Biaxial strain in the (001) plane as a control on the mean nearest-neighbour distance of Y3Au3Sb4 (I-43d)

The study seeks the biaxial strain in the (001) plane at which Y3Au3Sb4 (I-43d) has a mean nearest-neighbour distance of 2.827 Å, within 0.003 Å. We run PBEsol in VASP to find it. Runs are available at -2.4, -1.2, 0, +1.2 and +2.4 % and at no other setting.

The search begins at 0 %, which gives 2.834 Å. It is known that stretching a crystal usually moves its atoms apart. As the present result is too high, the search continues with −2.4 % and finds 2.800 Å. With the target between the values at −2.4 % and 0 %, we try −1.2 %, between the two, and get 2.817 Å. The search ends without a suitable setting. The target of 2.827 Å lies between the results for −1.2 % and 0 %, which are neighbours, but neither falls within the tolerance. The closest is 0 %, with 2.834 Å, and a straight line between the two results reaches the target at about −0.5 %.

The table below lists every run described above, in the order we carry them out.

| strain (%) | mean nearest-neighbour distance (Å) |
|---|---|
| 0 | 2.834 |
| −2.4 | 2.800 |
| −1.2 | 2.817 |